## A target maximum atomic spin moment among films with (10-10) faces

Among 16 films with (10-10) faces, the aim is to find one whose maximum atomic spin moment equals 0.913 μB to within 0.100 μB. Candidates are calculated one after another with PBE in VASP. Earlier calculations provide the density of states near the Fermi level for all candidates. These values are collected below.

```
candidate           crystal structure                     film  DOS within 0.2 eV of the Fermi level (states/eV per atom)
CoPd(10-10)                      R-3m                    4.6 Å                                                       1.29
Mn3CdTe4(10-10)                 P-3m1                   11.0 Å                                                       0.55
Mn3Ga2InNi6(10-10)              P-3m1                   10.8 Å                                                       0.70
FePt(10-10)                      R-3m                    5.5 Å                                                       1.01
FeGe(10-10)                    P6/mmm                    7.2 Å                                                       0.88
NiPd5(10-10)                    P-3m1                    4.8 Å                                                       1.82
AlCo(10-10)                      R-3m                    6.3 Å                                                       0.99
Co3Mo(10-10)                 P6_3/mmc                    4.4 Å                                                       1.22
CoF3(10-10)                      R-3c                    7.4 Å                                                       0.52
CoPt(10-10)                      R-3m                    5.5 Å                                                       1.29
MnCdTe2(10-10)                  P-3m1                    3.7 Å                                                       0.38
FeCo4(10-10)                        –  11 Å, Fe at the surface                                                       1.01
FeSi(10-10)                         –   7 Å, Si at the surface                                                       0.90
Co(10-10)                    P6_3/mmc                    8.6 Å                                                       1.02
CrGeTe2(10-10)                  P-3m1                   14.4 Å                                                       0.33
FeTe(10-10)                 NiAs type                   10.7 Å                                                       1.11
```

For films with (10-10) faces, earlier results indicate that the density of states near the Fermi level and the maximum atomic spin moment mostly move in opposite directions: a higher density of states near the Fermi level tends to accompany a smaller value of maximum atomic spin moment. The choice of candidates follows this. The first candidate is FeTe(10-10), with a maximum atomic spin moment of 2.291 μB. Too high a value calls for a higher density of states near the Fermi level, so NiPd5(10-10) (1.82 states/eV per atom) follows. It gives 0.923 μB. With this result the search for a crystal matching 0.913 μB is complete.